### Screening of point defects in crystals that contain cobalt for a target substitution energy

For 12 point defects in crystals that contain cobalt, the substitution energy is computed one by one with PET-MAD-S 1.6 using UPET 0.3.1, until a value of 3.03 eV within 0.09 eV is found. Earlier calculations have given the change in volume per atom for every candidate. These values are collected below.

```
candidate   crystal structure                      defect  change in volume (%)
AlCo2Si2                P-3m1  As-doped, cell of 45 atoms                   0.6
Co2CuS4                spinel  Ag-doped, cell of 28 atoms                   2.3
TiCo6W                 P4/mmm  Hf-doped, cell of 32 atoms                   1.3
TiCoNiSi6                P3m1  Cu-doped, cell of 36 atoms                   0.4
CoSi2                fluorite  Ga-doped, cell of 24 atoms                   1.0
Co4SiGe3                   R3  Ga-doped, cell of 32 atoms                   0.8
Nb4CoP                 P4/mcc  Te-doped, cell of 24 atoms                   3.3
CaAl9CoAu               P-6m2  Ga-doped, cell of 24 atoms                  -0.1
TaCo6Mo                P4/mmm  Sc-doped, cell of 32 atoms                   0.4
CoSi                    P2_13  Sn-doped, cell of 32 atoms                   3.1
Hf4Co7Ge6               Im-3m  Ti-doped, cell of 34 atoms                  -0.9
Al6CoNiCu2               P3m1  Li-doped, cell of 30 atoms                   0.8
```

In earlier results for point defects in crystals that contain cobalt, the change in volume per atom and the substitution energy mostly rise together: a larger change in volume per atom is accompanied by a higher substitution energy. The choice of candidates follows this trend.

The first candidate is Ag-doped Co2CuS4, and its substitution energy comes out as 0.84 eV. Since the result is too low, a larger change in volume per atom is required. The candidate Te-doped Nb4CoP (3.3 %) gives 2.98 eV. The target, 3.03 eV, is met by this crystal, which is therefore the one sought.